Selecting one of the films that contain lithium by electron affinity

Among 9 films that contain lithium, I searched for one with an electron affinity within 0.10 eV of 1.27 eV, calculating the candidates one at a time with TPSS in VASP. The crystal structures come from an earlier relaxation with PBE. I start from the band gaps obtained in earlier calculations, which the table below gives for each candidate.

| candidate | crystal structure | film | band gap (eV) |
|---|---|---|---|
| Li3As(110) | Fm-3m | 19.5 Å | 1.322 |
| Li2S(111) | antifluorite | 9.9 Å | 3.771 |
| LiI(10-10) | wurtzite | 15.8 Å | 4.684 |
| Li3PSe4(100) | I-42m | 14.9 Å | 1.468 |
| LiTaO3(11-20) | R3c | 10.4 Å | 3.553 |
| Li3Sb(110) | Fm-3m | 13.9 Å | 1.151 |
| LiAlO2(11-20) | R-3m | 12.7 Å | 3.788 |
| LiBiO3(11-20) | R-3c | 5.5 Å | 0.539 |
| Li2BrCl(110) | P4/mmm | 16.0 Å | 5.614 |

I relied on a trend seen in earlier results for films that contain lithium: where the band gap is larger, the electron affinity mostly falls.

The first candidate is LiAlO2(11-20), and its electron affinity comes out as 2.08 eV.

Too high, so I looked for a larger band gap and took LiI(10-10) (4.684 eV). The result is 1.97 eV.

Since the result is too high, the next candidate has a larger band gap. I chose Li2BrCl(110) (5.614 eV), which gives 1.33 eV.

This crystal is the one I was looking for.